Among 9 crystals that contain aluminium, one with a band gap of 3.725 eV, within 0.080 eV, is wanted. Calculations with PBE in SIESTA treat one candidate at a time.

Previous calculations supply the volume per atom for all candidates. They are listed below.

```
candidate    structure  volume per atom (Å³)
AlGa4InN6           Cm                  12.4
YAl2Ga2InN6         Cm                  13.2
Al4Ni3            C2/m                  14.5
LaAlO3            Imma                  11.2
YAlIn2O6            R3                  12.5
Al2SnPbO6         Pmm2                  18.6
AlIr         CsCl type                  13.8
YAl2In2N5           Cm                  14.2
AlGa6Sb7           R3m                  30.5
```

Among crystals that contain aluminium, a larger volume per atom has in earlier results mostly gone together with a smaller band gap. The search draws on this tendency.

Starting with Al4Ni3, we obtain 0.000 eV. Too low a result points to a crystal with a smaller volume per atom. The choice is LaAlO3, with 11.2 Å³. It yields 3.688 eV. LaAlO3 meets the target of 3.725 eV with 3.688 eV, after two runs.